I want to find the share of S replaced by Te at which Mg2HgSeS2 (P3m1) has a lattice parameter c of 10.7505 Å, to within 0.0400 Å. The runs use PBEsol in Quantum ESPRESSO 7.5. Runs are possible only at the following settings: 0, 12.5, 50, 87.5 and 100 %.

Starting at 12.5 %, the calculation gives 10.1327 Å. This is below the target. To see how the value responds, I run at 87.5 % as well and get 10.7687 Å. The result is within the tolerance, so no further runs are needed. The search took two runs in total. Between the runs, an interpolation puts the exact value of 10.7505 Å at about 85.4 %.